For CuCl (wurtzite), the biaxial strain in the (0001) plane was sought at which the maximum zone-centre phonon frequency without LO shift equalled 258 cm⁻¹ to within 2 cm⁻¹. The runs used PBEsol in VASP. Runs were possible only at the following settings: -3, -1.5, 0, +1.5 and +3 %.

Starting at 0 %, the calculated value was 274 cm⁻¹. As the value exceeded the target and one run could not show the direction, a second run was made at -3 %. It returned 291 cm⁻¹. The last two runs, joined by a straight line, pointed to about +2.8 %. At +3 %, the closest available setting, the result was 257 cm⁻¹. The tolerance was met at this point, and the search ended.